A search over the share of Mo replaced by W for a target electron affinity in MoS2 (single layer)

The question here is at which share of Mo replaced by W the electron affinity of MoS2 (single layer) reaches 4.01 eV, within 0.02 eV. Calculations with HSE06 in VASP answer it. For the crystal structures, a relaxation with another method, PBEsol, was done first. One thing to be aware of is that the setting cannot be varied freely. Runs are possible at 0, 25, 50, 75 and 100 % and at no other values.

The first run, at 100 %, gives 3.61 eV. Starting at an extreme setting has a useful consequence here: the value was too low, so every remaining candidate lies on the same side. The next run used 75 % and returned 3.76 eV.

A linear estimate from the last two runs suggests 33 %. I ran the nearest available setting, 25 %, and got 3.94 eV. From the last two runs, a linear estimate gives about 6 %. Taking the nearest available setting, 0 %, the result is 4.00 eV. This result is within the tolerance, which ends the search.